The task is to find a biaxial strain in the (0001) plane for TlPt2S3 (P-3m1). At that biaxial strain in the (0001) plane, the band gap should be 0.90 eV, within 0.01 eV. Calculations with WC in SIESTA 5.4.2 answer this. The structures came from an earlier relaxation. That relaxation used PBE. The settings at which a calculation may be performed are restricted to -1.5, -0.75, 0, +0.75 and +1.5 %.

A first calculation at 0 % gives 0.97 eV.

Too high so far. One point cannot show the trend. The next run is at -0.75 %, and it gives 1.02 eV.

A linear estimate puts the target near +1.05 %. The nearest setting available is +0.75 %. There the result is 0.93 eV.

The last two runs give a straight line. That line hits the target at roughly +1.25 %. So the next run is at +1.5 %. It yields 0.89 eV.

This result is within the tolerance. In total the search used four runs.

The table below lists every run. The runs appear in the order in which they were made.

| strain (%) | band gap (eV) |
|---|---|
| 0 | 0.97 |
| -0.75 | 1.02 |
| 0.75 | 0.93 |
| 1.5 | 0.89 |